At which biaxial strain in the (110) plane does the strain normal to the plane of Sr2TiNbO6 (P4/mmm) reach 0.43 %, within 0.09 %? Calculations with PBEsol in GPAW answer this. Each candidate setting must come from this list: -1.6, -0.8, +0.8 and +1.6 %.

We start at -1.6 % and obtain 0.93 %.

So far the result is too high, and physics points the way: a crystal that is stretched in a plane usually gets thinner across it. The search therefore tries -0.8 % and obtains 0.46 %. The value falls inside the tolerance around the target, which ends the search after two runs.